The question addressed here is which of 9 crystals that contain tungsten reaches a shear modulus of 23 GPa, with a tolerance of 3 GPa. It is answered by calculating the shear modulus with SevenNet-0 in SevenNet, candidate by candidate. The following table lists the formation energy of the candidates, taken from previous calculations.

```
candidate,structure,formation energy (eV/atom)
WMoN2,Pmm2,-0.3165
Ta2W2Si5Ge3,Pm,-0.2630
WMo2N3,P6_3/mmc,-0.4051
Co3W3Si2Ge,P-6,-0.3229
WMo2N3,C2/m,-0.4056
TiTaW2,P4mm,-0.1922
PtIrWMo,Pmm2,-0.3979
TaW2Si6,Fmmm,-0.3978
Hf2VWC4,C2/m,-0.6281
```

The search is guided by earlier results for crystals that contain tungsten: in these, a higher formation energy is mostly accompanied by a lower shear modulus.

1. The search begins with WMoN2, for which the calculated shear modulus is 90 GPa.
2. With the value too high, TiTaW2 is chosen next for its higher formation energy of -0.1922 eV/atom. The calculation returns 22 GPa.

The deviation from the target is within the tolerance, which identifies this crystal as the one sought.